The aim is to find the biaxial strain in the (001) plane at which ScInCu2O4 (P2/m) has a strain normal to the plane of −0.3 %, to within 0.1 %. I use PBE in VASP 6.6.1. The settings I can compute are limited to -1, -0.5, +0.5 and +1 %.

My first run is at −0.5 %. It gives 0.3 %. So far the result is too high. Because a crystal that is stretched in a plane usually gets thinner across it, the next run used +1 %. It gives −0.6 %. A linear estimate from the two latest runs gives about +0.50 %. The closest setting I can use is +0.5 %. It gives −0.3 %. This meets the target within the tolerance, which ends the search after three runs.